Here we look for a pressure that brings the volume per atom of Co4AsC2Cl (P-6m2) to 10.61 Å³. The tolerance is 0.02 Å³. The runs use PBEsol in SIESTA 5.4.2. The calculations can be done at 0, 2, 4 and 8 GPa. No other settings are available.

Our first setting is 4 GPa. It gives 10.51 Å³. With the value too low, we look to what we know: pressure lowers the volume per atom. This points to 0 GPa, which gives 10.73 Å³. A straight line through the last two runs reaches the target at about 2.2 GPa. The nearest available setting is 2 GPa. It gives 10.62 Å³. That is within the tolerance, so the search stops here.